For WMoTeSe3 (P3m1), the strain along [11-20] under uniaxial stress is varied until the band gap reaches 1.924 eV within 0.009 eV, with each run calculated by PBE0 in PySCF 2.15.1. The crystal structures had been relaxed with rev-vdW-DF2 before these calculations. At settings other than -2.25, -1.5, -0.75 and 0 %, no runs could be done.

We start at 0 %, which gives 1.741 eV. With the first run at the limit of the range and its value too low, only the settings on the far side were left to try. -1.5 % came next and gave 1.875 eV.

A linear estimate from the last two runs puts the target at about -2.05 %, so the next run is at -2.25 %, the nearest setting available. It gives 1.926 eV. The result lies close enough to 1.924 eV to count as a match, and the search stopped here.

The runs described so far are summarised below in the order in which they were made.

```
strain (%)  band gap (eV)
0                   1.741
-1.5                1.875
-2.25               1.926
```